**Searching crystals of space group P31m for a target Young's modulus**

The aim was to find, among 13 crystals of space group P31m, a crystal whose Young's modulus equals 153 GPa to within 10 GPa. Each candidate was calculated in turn using PET-MAD-S 1.6 in UPET.

Values of volume per atom for each candidate, taken from earlier calculations, are listed below.

| candidate | volume per atom (Å³) |
|---|---|
| Al3Ga2InSb6 | 30.1 |
| Al5GaSb6 | 29.4 |
| AlMoC | 12.0 |
| Al5GaAs6 | 22.9 |
| Al2Ga3InP3N3 | 15.8 |
| Al5GaN6 | 10.6 |
| Si6Ge5C | 19.0 |
| B6P5N | 10.6 |
| Si2GeSn | 24.2 |
| Sc2AlGa3As6 | 24.9 |
| Al5GaP6 | 20.5 |
| ScAl2Ga3As6 | 23.9 |
| Al9GaIn2N12 | 11.3 |

Earlier data for crystals of space group P31m suggest that the volume per atom and the Young's modulus vary in opposite directions: where the volume per atom is larger, the Young's modulus is mostly lower. The choice of candidates followed this pattern.

The search started with Al3Ga2InSb6, yielding 68 GPa.

To raise the value, a candidate with a smaller volume per atom was selected. Sc2AlGa3As6, with 24.9 Å³, gave 52 GPa.

Contrary to the rule of thumb, the value for Sc2AlGa3As6 lies further from the target, so the volume per atom is not all that matters. The search was continued. To raise the value, a candidate with a smaller volume per atom was selected. Si6Ge5C, with 19.0 Å³, gave 153 GPa.

This crystal thus satisfies the target of 153 GPa and concludes the search.